Question: at which pressure does the band gap of GaN (zinc blende) reach 2.63 eV, within 0.07 eV? We answer this with PBE calculations in the unnamed plane-wave code. Only the settings -2, -1, 0, 1.8, 4.2, 9, 18, 30, 45 and 60 GPa are available for runs.

We start at 0 GPa. The result is 1.54 eV. This is too low. One run does not show which way to go, so we try 30 GPa next. It gives 2.38 eV. A straight line through the last two runs reaches the target at about 38.9 GPa. The nearest available setting is 45 GPa, which gives 2.67 eV. That is close enough to 2.63 eV. We stop after three runs.

The runs above are summed up in the next table. Rows follow the order of the runs.

```
pressure (GPa)  band gap (eV)
0                        1.54
30                       2.38
45                       2.67
```